## Dependence of the lattice parameter a of Zn3HgSe2S2 (Cm) on share of Zn replaced by Mg

Calculations with PBE in VASP 6.6.1 are used to identify the share of Zn replaced by Mg that brings the lattice parameter a of Zn3HgSe2S2 (Cm) to 4.037 Å, within 0.008 Å. For this purpose, computations are limited to the values 0, 33.3, 50, 83.3 and 100 %.

The starting point is 83.3 %, which gives 4.169 Å.

The result lies above the target. Since one run alone does not show which way to go, a further calculation follows at 50 %. It yields 4.123 Å.

Although the previous step moved toward the target, it fell short. The search continues further at 33.3 %, which yields 4.091 Å.

Drawing a straight line through the two most recent runs gives an estimate of about 5 %. Of the available settings, 0 % lies nearest, and the run there gives 4.041 Å.

This value lies within the tolerance, and the search concludes.